The aim is to find the thickness of a hydrogen-capped film with (110) faces at which the ionisation energy of Sn (diamond) reaches 4.59 eV, within 0.02 eV. Calculations with PBE in Quantum ESPRESSO 7.5 answer this. Runs could be carried out at 4.7, 7, 9.4 and 11.7 Å and at no other setting.

The search begins at 4.7 Å, which gives 4.95 eV.

The first run was made at an extreme setting. Its result was too high. This left only the settings on one side as candidates. The next choice was 9.4 Å, which gave 4.59 eV.

The target was 4.59 eV, and this result lies within the tolerance. The search therefore ends.